### Finding the isotropic strain that gives BN (P6_3/mmc) the required shortest interatomic distance

The question is at which isotropic strain the shortest interatomic distance of BN (P6_3/mmc) reaches 1.455 Å, within 0.002 Å. We answer it with PBEsol calculations in the unnamed plane-wave code. Keep in mind that the calculations are available at -2.61, 0, +0.88 and +1.17 % and at no other settings.

At 0 %, the result is 1.444 Å.

The current value is too low, and stretching the lattice lengthens the bonds. This points to +1.17 % as the next setting. The run gives 1.461 Å.

A linear estimate from the last two runs puts the target near +0.76 %. We run at +0.88 %, the closest available setting, and get 1.456 Å.

This falls inside the tolerance, so no further runs are needed. In total the search took three runs.